**Search among silicon-doped crystals for a given substitution energy**

Task: find, among 10 silicon-doped crystals, a crystal whose substitution energy is 0.59 eV (tolerance 0.10 eV). Method: SevenNet-0, program: SevenNet 0.13.0, one candidate per run. Earlier calculations give the change in volume per atom for each candidate, as listed below.

| candidate | crystal structure | defect | change in volume (%) |
|---|---|---|---|
| FeSb | Cmcm | Si-doped, cell of 32 atoms | −1.687 |
| In2CS | P3m1 | Si-doped, +1% biaxial strain in the (0001) plane, cell of 36 atoms | −0.933 |
| ScZnAlO4 | R3m | Si-doped, cell of 28 atoms | 0.035 |
| Al3Ga4As5P2 | R3m | Si-doped, cell of 42 atoms | −0.336 |
| Zn2GeSnAs4 | I-4 | Si-doped, cell of 40 atoms | −1.629 |
| Ti9WGe6 | Amm2 | Si-doped, cell of 32 atoms | −0.281 |
| AlGaIn5N7 | R3m | Si-doped, cell of 42 atoms | 2.893 |
| Al2O3 | R3m | Si-doped, cell of 35 atoms | −0.301 |
| Ni2Ge | P6_3/mmc | Si-doped, cell of 36 atoms | −0.647 |
| Al4CuPt | R-3m | Si-doped, cell of 24 atoms | −0.681 |

The choice is guided by earlier results for silicon-doped crystals: in these, a larger change in volume per atom mostly comes with a higher substitution energy. For Si-doped Al2O3, the first candidate, the calculated substitution energy is 2.10 eV. The value is above the target. The next candidate, Si-doped FeSb, has a smaller change in volume per atom of −1.687 % and yields −0.28 eV. Fitting a straight line to the last two results gives a change in volume per atom of roughly −1.180 %. Of those left, Si-doped In2CS (−0.933 %) is nearest, and its value is −0.32 eV. The rule of thumb fails for Si-doped In2CS, whose result moved away from the target. So the change in volume per atom is not sufficient as a guide, and the search proceeds. Since the value is below the target, we move to a larger change in volume per atom and take Si-doped Ni2Ge, whose change in volume per atom is −0.647 %. The result is −0.69 eV. The result for Si-doped Ni2Ge moved away from the target, against the rule of thumb. The change in volume per atom is therefore not all that counts. The search continues. Since the value is below the target, we move to a larger change in volume per atom and take Si-doped Al3Ga4As5P2, whose change in volume per atom is −0.336 %. The result is 0.62 eV. The result is within the tolerance, so this is the crystal that was looked for.